Among 9 crystals of four elements, the search looks for an elastic constant C11 of 201.7 GPa, within 10.0 GPa. Each candidate receives its own calculation with PET-MAD-S 1.6 in UPET.

For each candidate, the mean nearest-neighbour distance is already known from earlier calculations:

| candidate | structure | mean nearest-neighbour distance (Å) |
|---|---|---|
| AlGaSbP | P3m1 | 2.45 |
| TiVWC | R3m | 2.28 |
| Mg2InAgSe4 | I-42m | 2.59 |
| ZrHfTiN3 | P3m1 | 2.21 |
| Al3GaInSb5 | R3m | 2.68 |
| Hf2NbC2N | I4mm | 2.25 |
| BaHfBiP | R3m | 2.90 |
| Ca3Hf3Si2C2 | P-4m2 | 2.44 |
| HfTa2MoC4 | R3m | 2.22 |

The search relies on a trend from earlier results for crystals of four elements: where the mean nearest-neighbour distance is larger, the elastic constant C11 is mostly lower.

ZrHfTiN3 comes first and gives 391.8 GPa. Since the value lies above the target, the search picks AlGaSbP, whose mean nearest-neighbour distance of 2.45 Å is larger. It gives 102.2 GPa. By a linear estimate, the target corresponds to a mean nearest-neighbour distance of about 2.37 Å. Of the candidates left, Ca3Hf3Si2C2 with 2.44 Å comes closest and returns 205.8 GPa. With this match, the search concludes after three runs.